Among 12 crystals that contain scandium, which one has an effective hole mass of 7.209 mₑ (within 0.300 mₑ)? We compute candidates singly with rSCAN in VASP. A relaxation with r2SCAN provides the crystal structures used here.

Earlier calculations supply the band gap for all candidates. We list them in the table below.

| candidate | structure | band gap (eV) |
|---|---|---|
| LuScTa2O8 | Cm | 4.142 |
| YSc4AlN6 | Cm | 0.533 |
| ScIn3Bi2N6 | C2 | 0.710 |
| LaScO3 | C2/m | 3.407 |
| Sc3In2N5 | Immm | 1.410 |
| YSc6GaN8 | C2 | 0.720 |
| YScGaN3 | Imm2 | 1.343 |
| Y3Sc2AlN6 | Cm | 0.708 |
| ScTaO4 | C2/m | 4.086 |
| ScBiO3 | P-3m1 | 2.155 |
| ScGa2In3N6 | C2 | 1.347 |
| Sc5InN6 | Cm | 1.497 |

For crystals that contain scandium, earlier results link a larger band gap mostly to a larger effective hole mass. We pick candidates with this in mind. The first candidate is Y3Sc2AlN6, and its effective hole mass comes out as 0.467 mₑ. We need a larger band gap and take LuScTa2O8, with 4.142 eV. It returns 7.787 mₑ. Fitting a straight line to the last two results places the target at a band gap of about 3.871 eV. ScTaO4, at 4.086 eV, is the closest of those left, and its result is 7.044 mₑ. That matches the target 7.209 mₑ within the tolerance, and the search stops at this crystal after three runs.